### Sc2GeTe4 (single layer): setting the ionisation energy by strain along a shortest lattice vector under uniaxial stress

We want to know at what strain along a shortest lattice vector under uniaxial stress the ionisation energy of Sc2GeTe4 (single layer) comes to 5.58 eV, give or take 0.01 eV. To find out, we run HSE06 in VASP. The geometries come from an earlier relaxation with PBEsol. The available settings are 0, +0.8, +1.6 and +2.4 %. Nothing in between can be computed.

Starting at +0.8 %, we obtain 5.52 eV.

The value is below the target, but from a single run we cannot tell the direction. A second run at +2.4 % gives 5.58 eV. That falls within the tolerance, so the search is finished.